### Data on TaNbAl2O8 (Cm): lattice parameter b versus share of O replaced by P

The search described below seeks the share of O replaced by P at which TaNbAl2O8 (Cm) has a lattice parameter b of 3.7272 Å, within 0.0020 Å, with every run done with PBEsol in VASP 6.6.1. Runs are available at 0, 4.17, 6.25 and 12.5 % and at no other settings, which means the setting in question can only be one of these.

At 4.17 %, the first value obtained is 3.7680 Å. This is too high, and since one run alone does not show which way to go, a second run is made at 0 %, giving 3.7753 Å. The last step went the wrong way, so the next run is placed on the other side, at 12.5 %, and gives 3.7260 Å. Since the value is within the tolerance, the search ends at this run, having used three runs in total.